The question for this entry: at which biaxial strain in the (0001) plane does the minimum direct gap of YGaN2 (P3m1) reach 1.256 eV, within 0.020 eV? We answer it with PBE calculations in VASP. The setup allows runs at -3, -2, -1 and 0 % and at nothing in between.

A first calculation at 0 % yields 1.025 eV. With the first run at an end of the range and its value too low, there is just one side left to search. Next in line is −2 %, giving 1.387 eV. Drawing a straight line through the last two points puts the target near −1.3 %. So we go to −1 %, which gives 1.250 eV. That meets the target of 1.256 eV within the tolerance, so no further runs are needed.

To keep the record complete, every run described above appears in the table below, earliest first.

```
strain (%),minimum direct gap (eV)
0,1.025
-2,1.387
-1,1.250
```